**Solution: choosing the biaxial strain in the (001) plane that gives Zr3HfO8 (P-4m2) its wanted minimum direct gap**

Sought is the biaxial strain in the (001) plane that brings the minimum direct gap of Zr3HfO8 (P-4m2) to 4.76 eV, to within 0.01 eV, as calculated with r2SCAN in VASP. All structures come from an earlier relaxation with PBE, a different method. At settings other than -1.5, -0.75, 0, +0.75 and +1.5 %, no runs are possible.

Starting at 0 %, the result is 4.65 eV. Since the value is too low and a single run gives no direction, a second run follows at +1.5 %, with 4.47 eV. By a linear estimate from the last two runs, the target lies near −0.92 %. The closest setting available, −0.75 %, gives 4.71 eV. From the last two runs, a linear estimate gives about −1.22 %. Of the settings available, −1.5 % is nearest: 4.76 eV. Here the result meets the target of 4.76 eV within the tolerance, and the search is finished.

For reference, here are all the runs in the sequence in which they were made.

```
strain (%)  minimum direct gap (eV)
0                              4.65
1.5                            4.47
−0.75                          4.71
−1.5                           4.76
```